**Matching a wanted longitudinal speed of sound within crystals of space group C2/m that contain oxygen**

Which of 11 crystals of space group C2/m that contain oxygen has a longitudinal speed of sound of 7.6 km/s, within 0.2 km/s? The longitudinal speed of sound is calculated with SevenNet-l3i5 in SevenNet 0.13.0, one candidate at a time.

The table below gives the mean nearest-neighbour distance of every candidate. These values come from earlier calculations.

| candidate | mean nearest-neighbour distance (Å) |
|---|---|
| Li2Al3CuO6 | 1.9147 |
| AlGa3Cu4O8 | 1.8996 |
| La2TeSO2 | 2.4271 |
| Ca2HfTeO6 | 2.1430 |
| K8NbGaO8 | 2.2348 |
| Sc2CoMoO6 | 1.9850 |
| Mg2Si2GeO8 | 1.7236 |
| Na8NbGaO8 | 2.0897 |
| Bi8Te3SeO8 | 2.5611 |
| MgAl4SnO8 | 1.9055 |
| Rb8NbGaO8 | 2.2908 |

For crystals of space group C2/m that contain oxygen, a larger mean nearest-neighbour distance mostly goes with a lower longitudinal speed of sound. The search uses this trend to pick candidates.

Li2Al3CuO6 is calculated first. It gives 6.3 km/s. Too low. The next candidate should have a smaller mean nearest-neighbour distance. Mg2Si2GeO8, at 1.7236 Å, gives 7.5 km/s. This meets the target of 7.6 km/s, so the search ends here.